### Search among crystals that contain gallium for a target formation energy

Among 11 crystals that contain gallium, the search looks for a formation energy of -0.9027 eV/atom, allowing 0.0700 eV/atom. Each candidate is calculated separately with PBE in VASP. The mean atomic mass of every candidate is already known and is listed below.

| candidate | structure | mean atomic mass (u) |
|---|---|---|
| AlGaBiSb | R3m | 107 |
| YGa2BN4 | Pm | 37 |
| Ga2InSbN4 | P-42m | 54 |
| Ga3In3As2N4 | Cm | 63 |
| ZnGa4HgS8 | C2 | 57 |
| Ga2CdO4 | spinel | 45 |
| La2Ga5In5Ni | I-4m2 | 97 |
| Al3Ga2BN6 | Cm | 26 |
| AlGaSiO5 | Pc | 26 |
| Al2Ga2SbAs3 | Cmm2 | 67 |
| Ga2InN3 | P-3m1 | 49 |

Earlier results for crystals that contain gallium show that those with a higher mean atomic mass mostly have a higher formation energy. This guides the choice of candidates.

1. For ZnGa4HgS8, the first candidate, the formation energy is -0.6174 eV/atom.
2. This is too high, so the next candidate has a lower mean atomic mass: Ga2InN3, with 49 u. It gives 0.1628 eV/atom.
3. Contrary to the rule of thumb, Ga2InN3 lies further from the target. Factors other than the mean atomic mass play a part. The search goes on. Since the value is above the target, the search moves to a lower mean atomic mass. Al3Ga2BN6, at 26 u, yields -0.8897 eV/atom.

With this result inside the tolerance, the crystal is identified and the search is complete after three runs.